We sought, among 10 crystals that contain cadmium, one with a band gap of 1.739 eV, within 0.070 eV. The band gap was calculated for one candidate at a time, using mBJ in VASP 6.6.1. Structural relaxation had been carried out beforehand with PBE.

For every candidate, the mean atomic mass is available beforehand, as listed below.

```
candidate      structure  mean atomic mass (u)
In2CdTe4             I-4                 121.8
Cd4TeSeS2             Pm                  90.0
MgCdSeS             Pmm2                  61.9
ZnCd2HgTe2Se2         Pm                 113.0
Zn4CdSe4S           Imm2                  72.2
Cd2HgTe3            Imm2                 134.7
Sr2CdP2             Ibam                  69.9
Al2CdTe4             I-4                  96.7
CdZnS2             P-4m2                  60.5
Cd5HgTeSe2S3          Pm                  95.4
```

In earlier results for crystals that contain cadmium, those with a higher mean atomic mass were mostly found to have a smaller band gap, and the candidates were selected accordingly.

The first candidate, Cd4TeSeS2, gives a band gap of 1.442 eV. Being too low, the value calls for a lower mean atomic mass. For Sr2CdP2, with 69.9 u, the result is 1.734 eV. No other candidates were needed, because this crystal meets the target of 1.739 eV within the tolerance.